Calculations with PBEsol in Quantum ESPRESSO 7.5 are used to establish the share of Y replaced by Ga that gives Y2O3 (R-3c) a volume per atom of 12.86 Å³, to within 0.20 Å³. No settings other than 0, 25, 50, 75 and 100 % are available for runs.

A first calculation is made at 75 %, with the result 10.67 Å³.

As the result is too low and a single run does not indicate the direction, a second calculation is performed at 25 %, yielding 12.94 Å³. Agreement with the target within the tolerance is reached, and the search is closed, two runs having been made.